Among 12 crystals of three elements, the task is to find one with an effective electron mass of 0.34 mₑ, within 0.04 mₑ. The effective electron mass is calculated with WC in GPAW, one candidate at a time. Structural relaxation was done in advance with PBE, and these calculations start from the relaxed structures.

The following table gives the minimum direct gap of the candidates, based on earlier calculations.

| candidate | structure | minimum direct gap (eV) |
|---|---|---|
| BiVO4 | I4_1/amd | 2.561 |
| HfSiC2 | P6_3mc | 1.022 |
| MgGeO3 | C2/m | 2.640 |
| Ga3In2P5 | Imm2 | 0.808 |
| PbTiO3 | R3m | 2.458 |
| Ga5AsP4 | Cm | 1.180 |
| YAlO3 | Cc | 3.809 |
| Mg4Te3Se | P3m1 | 1.862 |
| Mg6Te5S | Cm | 1.808 |
| Ga8SbP7 | Cm | 0.375 |
| ScAlO3 | Cc | 4.272 |
| CsCu3S2 | P-3m1 | 1.832 |

For crystals of three elements, earlier results indicate that the effective electron mass is mostly larger where the minimum direct gap is larger. The choice of candidates follows this trend.

The search begins with ScAlO3. Its effective electron mass is 0.62 mₑ.

This is too high, so the next candidate has a smaller minimum direct gap: YAlO3, whose minimum direct gap is 3.809 eV. It gives 0.48 mₑ.

That is too high. A candidate with a smaller minimum direct gap is needed, so MgGeO3 (2.640 eV) comes next and gives 0.34 mₑ.

This crystal meets the requirement, and the search ends here.